We search for the strain along [0001] under uniaxial stress that brings the transverse strain of InAlN2 (P3m1) to 0.9 % ± 0.1 %, using MACE-MPA-0 in MACE 0.3.16. The accessible settings are limited to -3, -1.5, +1.5 and +3 %.

The first run, at +1.5 %, gives −0.4 %.

The search moves to −1.5 %, because the value is too low and a crystal that is stretched in one direction usually shrinks across it. The result there is 0.4 %.

A straight line through the two latest results crosses the target at roughly −3.4 %. With −3 % as the nearest available setting, the run gives 0.9 %.

The tolerance is met, and the search concludes.

Table of all runs in chronological order:

| strain (%) | transverse strain (%) |
|---|---|
| 1.5 | −0.4 |
| −1.5 | 0.4 |
| −3 | 0.9 |